Among 8 sheets that contain platinum, the aim is one with an effective hole mass of 0.8 mₑ, give or take 0.1 mₑ. The effective hole mass is calculated with PBE in VASP 6.6.1 for one candidate after another. Previous calculations supply the band gap for all of the candidates, collected here.

```
candidate      band gap (eV)
PdPtTe2Se2              1.25
Pd2Pt2Te3Se4S           1.31
ZrPt2Se2S4              1.15
HfPtSe3S                0.56
Pd2Pt2TeSe4S3           1.31
ZrTiPt2S8               0.65
ZrPtSe3S                0.56
Zr2PtSe2S4              1.10
```

Guided by earlier results for sheets that contain platinum, the search relies on the finding that those with a larger band gap mostly show a larger effective hole mass. First up is ZrTiPt2S8, with a result of 0.6 mₑ. Since the value is below the target, Zr2PtSe2S4 follows, its band gap of 1.10 eV being larger. It returns 0.5 mₑ. Here Zr2PtSe2S4 goes the wrong way, which shows that band gap is not the whole story. The search continues. Since the value is below the target, Pd2Pt2TeSe4S3 follows, its band gap of 1.31 eV being larger. It returns 1.1 mₑ. A straight line through the last two results puts the target at a band gap of about 1.21 eV. Of the candidates left, PdPtTe2Se2 comes nearest (1.25 eV), and it gives 0.8 mₑ. This is the crystal the search was looking for, found after four runs.